Calculations with PBEsol in GPAW 26.7.0 were used to find, among 12 crystals that contain selenium, one whose effective electron mass is 0.57 mₑ, within 0.02 mₑ. One candidate was calculated at a time. All structures used here had first been relaxed with r2SCAN. Earlier calculations have already provided the minimum direct gap of every candidate. These values are listed here:

| candidate | minimum direct gap (eV) |
|---|---|
| MgPb4Se2S3 (Cm) | 1.0 |
| LiTa2AgSe6 (R3) | 0.8 |
| Zn3Cd5Se4S4 (Cm) | 0.7 |
| WSe3 (P4/ncc) | 0.7 |
| Ca3SeS2 (P-6m2) | 2.5 |
| AlCuSeS (P-4) | 1.3 |
| GaCuSeS (P-4) | 0.4 |
| ZnCu2SiSeS3 (Cm) | 0.9 |
| ZnPbSe2 (Pmn2_1) | 1.5 |
| Mg5Zn3Se4S4 (Cm) | 1.8 |
| CaCu2SiSeS3 (Cm) | 1.7 |
| Cd4TeSeS2 (Cm) | 0.4 |

The candidates were chosen with the help of earlier results for crystals that contain selenium, in which a larger minimum direct gap mostly goes together with a larger effective electron mass.

The search was started with Mg5Zn3Se4S4, which gave 0.18 mₑ. Too low a result was obtained, and the next candidate, Ca3SeS2, was picked for its larger minimum direct gap of 2.5 eV. Its result is 0.58 mₑ. This crystal is therefore the one that was looked for, and the search was ended there.